**Screening crystals that contain germanium by bulk modulus**

The question: which of 13 crystals that contain germanium has a bulk modulus of 145.70 GPa, within 7.00 GPa? The bulk modulus is calculated with PBE in VASP 6.6.1, one candidate at a time. The following table lists the volume per atom of the candidates. All values come from earlier calculations.

| candidate | structure | volume per atom (Å³) |
|---|---|---|
| GeO2 | R32 | 19.41 |
| Ge3N4 | Fd-3m | 10.25 |
| SiGe | rock salt | 17.94 |
| Si2GeSnO8 | Pm | 9.54 |
| ZrGeO4 | Pmmm | 11.61 |
| ZrWGe | P3m1 | 18.94 |
| SiGeO4 | F-43m | 19.20 |
| Si3Ge | P3m1 | 21.13 |
| Ge3As4 | P-43m | 24.04 |
| Sc3GaGe | Pm-3m | 25.29 |
| MgGeN2 | R3m | 12.31 |
| Zr3GeO8 | Immm | 12.26 |
| Mg2TiGeO6 | R3 | 10.30 |

We know something from earlier results. In crystals that contain germanium, the bulk modulus is mostly lower when the volume per atom is larger. The search uses this.

We start with Ge3N4. The result is 211.70 GPa.

The result is too high. ZrWGe has a larger volume per atom, namely 18.94 Å³. It comes out at 142.54 GPa.

This is the crystal we were looking for. Its result matches the target, 145.70 GPa.